**Determination of the biaxial strain in the (0001) plane at which MnCO3 (R-3c) attains a prescribed minimum direct gap**

The aim is to find the biaxial strain in the (0001) plane that brings the minimum direct gap of MnCO3 (R-3c) to 2.306 eV, within 0.006 eV. This is done by a sequence of calculations with PBE in VASP 6.6.1. The settings open to calculation are restricted to -3, -2, -1 and 0 %.

A value of 2.438 eV results from the first run, at 0 %. A value that is too high was obtained in the first run, which used the end point of the range of settings. The remaining settings all lie on one side of it, and -1 % is taken next. It gives 2.411 eV. The target has been approached but not reached, and the next run is accordingly made further on, at -2 %. The result is 2.371 eV. A straight line through the last two runs reaches the target at about -3.6 %. The nearest available setting is -3 %, which gives 2.309 eV. This is within the tolerance, and the search ends.